## Adjustment of the volume per atom of NbAu2 (P6/mmm) by variation of the pressure

Sought is the pressure at which NbAu2 (P6/mmm) has a volume per atom of 15.990 Å³ (within 0.040 Å³). Calculations with PBEsol in the unnamed plane-wave code are used for this. Runs can be performed at the following settings only: 0, 4, 8 and 12 GPa.

At 0 GPa, a value of 16.830 Å³ is found in the first run. It is known that pressure lowers the volume per atom. With the current value too high, the search was therefore moved to 8 GPa, which gave 16.245 Å³. From a straight line through the last two results, the target is expected near 11.5 GPa. The run is made at 12 GPa and gives 15.994 Å³. With this, the target of 15.990 Å³ is met within the tolerance, and the search is ended.